We want to find the biaxial strain in the (010) plane at which YScTa2O8 (P2) has a density of 6.940 g/cm³, within 0.008 g/cm³. To find it, we use calculations with PET-OMat-S, carried out in UPET 0.3.1. Calculations are available only at the following settings: -0.75, 0, +0.75 and +1.5 %.

The first run, at 0 %, gives 6.892 g/cm³. The value so far is too low. Since stretching a crystal usually lowers its density, the next setting should lie on the side this indicates, so we try -0.75 %. It gives 6.944 g/cm³. This is within the tolerance of the target, so the search ends here. For exactly 6.940 g/cm³, interpolation between the runs gives about -0.692 %.